## Finding the strain along [1-100] under uniaxial stress at which Ga2TeSe (P-6m2) reaches a given mean nearest-neighbour distance

For Ga2TeSe (P-6m2), the strain along [1-100] under uniaxial stress is sought at which the mean nearest-neighbour distance comes to 2.4906 Å within 0.0007 Å. The runs use PBEsol+D3(BJ) in SIESTA. Calculations are available only at the following settings: -1.6, -0.8, 0, +0.8 and +1.6 %.

The first run, at 0 %, gives 2.4955 Å. The value so far is too high. Since stretching a crystal usually moves its atoms apart, the next run uses -0.8 %, which gives 2.4919 Å.

The direction was right and the distance too short. At -1.6 %, the value is 2.4886 Å. Between the adjacent settings -1.6 % and -0.8 % the result passes through 2.4906 Å, but neither setting gives a value within the tolerance. The best available choice is -0.8 %, at 2.4919 Å. The target would be reached at about -1.12 % on a straight line between the two results.

The runs appear in the table below in the order in which they were carried out.

```
strain (%)  mean nearest-neighbour distance (Å)
0                                        2.4955
-0.8                                     2.4919
-1.6                                     2.4886
```